## Searching crystals of space group P2_1/m for a given volume per atom

We have 9 crystals of space group P2_1/m, and we want the one whose volume per atom comes to 16.4 Å³, give or take 0.4 Å³. Each candidate gets its own PBE calculation in VASP 6.6.1.

We don't have to calculate the mean atomic mass. It is already known for all candidates:

| candidate | mean atomic mass (u) |
|---|---|
| NiPt5Sn5 | 148.0 |
| Re2SbS2 | 111.7 |
| Ni6Si4P | 45.0 |
| LaAsSe3 | 90.1 |
| Dy3V3In | 107.9 |
| ZrSi2N4 | 29.1 |
| TiVSi2 | 38.7 |
| HfNb | 135.7 |
| Co2SeS | 57.2 |

We can use a trend from earlier results: among crystals of space group P2_1/m, the mean atomic mass and the volume per atom mostly rise together. So when the volume per atom should be larger, we pick a candidate whose mean atomic mass is higher.

We begin with ZrSi2N4. The calculation gives 12.6 Å³. This is below the target. The next crystal is Co2SeS, whose mean atomic mass of 57.2 u is higher. It gives 16.5 Å³. That settles it: this is the crystal we were looking for, found after two runs.